Biaxial strain in the (0001) plane needed for a given band gap in Ga4Te3S (P3m1)

The aim is to find the biaxial strain in the (0001) plane at which Ga4Te3S (P3m1) has a band gap of 1.434 eV, within 0.030 eV. Method: PBE0@PBE in GPAW 26.7.0. The crystal structures were relaxed beforehand with PBE+D3(BJ). The available settings are -3, -2, -1 and 0 %, and no others can be run.

At 0 % the result is 1.208 eV.

Starting at the extreme setting left a value that is too low. Every remaining setting lies on one side. The next run uses -2 % and gives 1.645 eV.

A straight line through the last two runs reaches the target at about -1.0 %. The nearest available setting is -1 %, which gives 1.417 eV.

This meets the target of 1.434 eV within the tolerance, and the search ends after three runs.